Finding the biaxial strain in the (11-20) plane that gives Zn4SeS3 (P3m1) a chosen band gap

Goal: find the biaxial strain in the (11-20) plane at which the band gap of Zn4SeS3 (P3m1) equals 1.49 eV to within 0.01 eV. Method: PBEsol calculations in VASP. The available settings are 0, +0.5, +1 and +1.5 %. Values between them cannot be run.

We start at 0 %. The result is 1.56 eV. The result of the first run, made at the edge of the range of settings, was above the target. This leaves settings on one side only. Of these, +1 % is run next, with the result 1.42 eV. A straight line through the last two runs reaches the target at about +0.50 %. The nearest available setting is +0.5 %, and it gives 1.49 eV. This result is within the tolerance, and the search ends after three runs.

The following table summarizes every run above, listed in the sequence in which it was done.

| strain (%) | band gap (eV) |
|---|---|
| 0 | 1.56 |
| 1 | 1.42 |
| 0.5 | 1.49 |